### Sifting through crystals of space group P-6m2 in pursuit of a given Young's modulus

We look for a crystal with a Young's modulus of 513 GPa, within 20 GPa, among 12 crystals of space group P-6m2, calculating one candidate after another with PET-OMat-S in UPET.

The table that follows sets out the mean nearest-neighbour distance for each candidate, taken from earlier calculations.

```
candidate   mean nearest-neighbour distance (Å)
TiNi6Si4                                   2.30
NbWMoC3                                    2.21
CoNiRu2                                    2.54
TaNbVN3                                    2.17
AlInCo2Cu2                                 2.44
TaW2C3                                     2.21
Co5Cu3                                     2.47
NaScNi4Si2                                 2.44
Ti6GaSn                                    2.88
Co3Pt2Re3                                  2.62
ZrHf3                                      3.13
In2AgAuPd2                                 2.76
```

Looking at earlier results for crystals of space group P-6m2, a larger mean nearest-neighbour distance generally comes with a lower Young's modulus. This trend, limited to crystals of space group P-6m2, shapes the search. First up is NaScNi4Si2: its Young's modulus comes out at 102 GPa. That is too low, so the next candidate should have a smaller mean nearest-neighbour distance: TaNbVN3, with 2.17 Å. It gives 520 GPa. This is the crystal being sought, so the search ends here.